The aim is to find, among 11 crystals of space group R-3m that contain sulfur, one with a volume per atom of 13.169 Å³ within 0.600 Å³. Candidates are calculated one by one using PBEsol in VASP 6.6.1.

The mean atomic mass of each candidate is already known and is listed below.

```
candidate   mean atomic mass (u)
Sr2SO                      55.82
SrCd4S5                    69.76
SrPb3Se2S2                116.41
YCuS2                      54.14
Co3PtGeS2                  72.66
Al2CS                      24.51
K2ZnS2O6                   27.61
SrHg4S5                   105.03
SrZn4S5                    50.94
Pb5Se4S                   138.39
ZrSiS4                     41.26
```

Earlier results for crystals of space group R-3m that contain sulfur show that those with a higher mean atomic mass mostly have a larger volume per atom, and this guides the choice of the next candidate.

The search starts with SrHg4S5. Its volume per atom comes out at 21.604 Å³.

As the value exceeds the target, a crystal with a lower mean atomic mass is chosen next. This is SrZn4S5, at 50.94 u, and the result is 17.683 Å³.

Since the value is too high, Al2CS is tried next because of its lower mean atomic mass of 24.51 u. Its result is 11.980 Å³.

The last two results, joined by a straight line, indicate a mean atomic mass of around 30.02 u. The closest candidate still available is K2ZnS2O6 (27.61 u). Its result is 13.549 Å³.

This crystal meets the target of 13.169 Å³, which concludes the search after four runs.